**Strain along [001] under uniaxial stress needed to reach a target transverse strain for MnNi3 (P4/mmm)**

Sought here is the strain along [001] under uniaxial stress that gives MnNi3 (P4/mmm) a transverse strain of 0.27 % within 0.06 %. The values come from MEAM in LAMMPS. Runs are possible only at -1.6, -0.8, +0.8 and +1.6 %.

With +0.8 % as the starting point, the value is -0.30 %. So far the result is too low. Because a crystal that is stretched in one direction usually shrinks across it, the search turns to -1.6 %. The run there gives 0.62 %.

By a linear estimate, the target lies at about -0.69 %. Running at the nearest setting, -0.8 %, yields 0.30 %. This falls within the tolerance, so the search for 0.27 % ends with three runs.